# Searching crystals of space group Pnma for a target transverse speed of sound

Which of 11 crystals of space group Pnma has a transverse speed of sound of 2.751 km/s, within 0.070 km/s? Candidates are calculated one at a time with PET-MAD-S 1.6 using UPET 0.3.1. Each candidate has a known mean atomic mass. These values are listed here.

```
candidate  mean atomic mass (u)
CsAlH4                    27.32
KSn3P3                    69.74
SnAs2S4                   56.68
TlPbI3                   158.46
CuAsS2                    50.65
TiSi                      37.98
HfTaSi                   129.17
SrSi2                     47.93
RbBaI3                   120.70
RbTlTe                   139.15
AgSbS                     87.23
```

Candidates are chosen with one trend in mind. In earlier results for crystals of space group Pnma, those with a higher mean atomic mass mostly show a lower transverse speed of sound.

First, KSn3P3 is calculated. It gives 1.889 km/s. The last result is too low. A lower mean atomic mass should help, so TiSi (37.98 u) is calculated. It gives 4.721 km/s. The linear estimate for the mean atomic mass is about 60.07 u. Of the remaining crystals, SnAs2S4 is closest, at 56.68 u. The value is 1.450 km/s. From a straight line through the last two results, the mean atomic mass should be about 49.24 u. SrSi2, with 47.93 u, is the nearest one left. It gives 2.776 km/s. This crystal meets the target. No further candidates were checked.